The aim is the pressure at which the minimum direct gap of KH (rock salt) comes to 5.898 eV, within 0.001 eV. The runs use G0W0@LDA in ABINIT 10.8.3. Before these calculations, all structures had been relaxed with PBEsol. Calculations are available only at 0, 1.5, 3 and 6 GPa.

Run one, at 0 GPa: 5.901 eV.

The opening run, at an extreme setting, gave too high a value. That leaves settings on a single side. Next is 3 GPa, with a result of 5.885 eV.

The results at 0 GPa and 3 GPa bracket the target. A run at 1.5 GPa gives 5.898 eV.

The value falls within the tolerance, and no further runs are needed.

Each run mentioned above appears in the table below, earliest first.

\begin{tabular}{lr}
\hline
pressure (GPa) & minimum direct gap (eV) \\
\hline
0 & 5.901 \\
3 & 5.885 \\
1.5 & 5.898 \\
\hline
\end{tabular}